Tuning the mean nearest-neighbour distance of WMoSe4 (P-3m1) by pressure

Calculations with LDA in SIESTA determine the pressure at which the mean nearest-neighbour distance of WMoSe4 (P-3m1) comes to 2.5201 Å, within 0.0010 Å. Runs are available only at 0, 1.5, 3 and 6 GPa.

The search starts at 1.5 GPa, which gives 2.5253 Å. It is known that pressure usually brings the atoms closer together. The value so far being too high, 6 GPa was chosen next and gave 2.5102 Å. A linear estimate from the last two results puts the target near 3.0 GPa. The closest setting is 3 GPa, which gives 2.5199 Å. The value is close enough to the target, so no further run is needed. The search took three runs.